## Target density of states near the Fermi level among crystals that contain molybdenum

Calculations with HSE06 in VASP are made one candidate at a time to find which of 12 crystals that contain molybdenum has a density of states near the Fermi level of 0.832 states/eV per atom, within 0.010 states/eV per atom. The calculations used structures previously relaxed with r2SCAN.

Known values of mean atomic mass for all candidates are given below.

```json
[
  {"candidate": "PtWMo2", "structure": "Amm2", "mean atomic mass (u)": 143},
  {"candidate": "TiMo", "structure": "Cmmm", "mean atomic mass (u)": 72},
  {"candidate": "Ba2WMoO6", "structure": "Fm-3m", "mean atomic mass (u)": 65},
  {"candidate": "MoB2", "structure": "R-3m", "mean atomic mass (u)": 39},
  {"candidate": "TiMoN2", "structure": "R-3m", "mean atomic mass (u)": 43},
  {"candidate": "MoP", "structure": "WC type", "mean atomic mass (u)": 63},
  {"candidate": "MoN", "structure": "NiAs type", "mean atomic mass (u)": 55},
  {"candidate": "GaMo2C", "structure": "P6_3/mmc", "mean atomic mass (u)": 68},
  {"candidate": "TiTaMoC3", "structure": "P3m1", "mean atomic mass (u)": 60},
  {"candidate": "HfNb2MoC4", "structure": "C2/m", "mean atomic mass (u)": 64},
  {"candidate": "MoP", "structure": "Pnma", "mean atomic mass (u)": 63},
  {"candidate": "WMoSi2C4", "structure": "P3m1", "mean atomic mass (u)": 48}
]
```

Earlier results for crystals that contain molybdenum show that a higher mean atomic mass mostly comes with a higher density of states near the Fermi level. This trend guides the choice of candidates.

1. First, TiMoN2 is calculated. Its density of states near the Fermi level is 0.344 states/eV per atom.
2. The value lies below the target, so TiMo, whose mean atomic mass is higher at 72 u, is calculated next. It gives 0.827 states/eV per atom.

The result agrees with the target of 0.832 states/eV per atom within the tolerance. The search ends with this crystal.